Picking one of the crystals that contain arsenic by its shear modulus

The question was which of 11 crystals that contain arsenic had a shear modulus of 36.3 GPa, within 3.0 GPa. We calculated the shear modulus one candidate at a time, with PBEsol in the unnamed code.

The formation energy of every candidate was already known from earlier calculations. Here they are.

```
candidate	formation energy (eV/atom)
CdPbAs2 (I-42d)	0.0720
Sc5As4Se (I4/m)	-1.5154
TaAs2 (I4/mmm)	-0.3249
Al3GaAs2P2 (Pm)	-0.4687
Al6SbAs3P2 (P3m1)	-0.3910
AlB4As2P3 (R3m)	-0.1559
GaInAsP (Pmm2)	-0.2551
TaAsP (C2/m)	-0.6422
AlGa4As2P3 (R3m)	-0.3928
Ga6As5P (P3m1)	-0.3124
In6SbAs4P (Cm)	-0.1570
```

We relied on a trend seen in crystals that contain arsenic. Where the formation energy was higher, the shear modulus was mostly lower. The next candidate was picked on that basis. Al3GaAs2P2 was calculated first. The shear modulus was 43.7 GPa. Too high. The next candidate needed a higher formation energy. Al6SbAs3P2 had −0.3910 eV/atom and gave 37.6 GPa. That result lay within the tolerance. This was the crystal looked for, found after two runs.